# The pressure that gives Ca5Ga2As6 (Pbam) a chosen mean nearest-neighbour distance

Runs with PBEsol in GPAW 26.7.0 determine the pressure at which Ca5Ga2As6 (Pbam) has a mean nearest-neighbour distance of 2.6747 Å, within 0.0010 Å. Runs are possible at 0, 0.5, 1 and 2 GPa only.

The first run, at 0 GPa, gives 2.6806 Å. The current value is too high. It is known that pressure usually brings the atoms closer together. This points the search to 0.5 GPa, and the run there gives 2.6747 Å. With this result inside the tolerance, the search concludes after two runs.